Matching a wanted minimum optical phonon frequency within crystals that contain copper

Here 10 crystals that contain copper are checked one at a time for a minimum optical phonon frequency of 47.2 cm⁻¹, to within 5.0 cm⁻¹, using r2SCAN in VASP 6.6.1.

For reference, the table below gives the bulk modulus of the candidates, taken from earlier calculations.

| candidate | bulk modulus (GPa) |
|---|---|
| InCuTe2 (I-42d) | 49.91 |
| InCuO2 (R-3m) | 133.01 |
| CuPtSb (half-Heusler) | 133.82 |
| InCu3 (Cu3Au type) | 129.74 |
| Cu2HgSiTe3S (Cm) | 53.92 |
| CuO (P4_2/mmc) | 165.28 |
| BaCu2S2 (I4/mmm) | 69.86 |
| Al2Cu (I4/mcm) | 114.21 |
| ZrCdCu2Se4 (I-42m) | 62.34 |
| CdCuAgSiSe4 (I-4) | 61.15 |

Earlier results for crystals that contain copper show that those with a higher bulk modulus mostly have a higher minimum optical phonon frequency. We use this to choose the next candidate.

For CdCuAgSiSe4, the first candidate, the calculation gives 35.4 cm⁻¹.

Since the result is too low, we turn to BaCu2S2, which has a higher bulk modulus (69.86 GPa). It gives 77.6 cm⁻¹.

Drawing a straight line through the last two results, the target should lie near a bulk modulus of 63.59 GPa. The closest remaining candidate is ZrCdCu2Se4 (62.34 GPa), which gave 44.1 cm⁻¹.

This is the one. No further candidates are needed.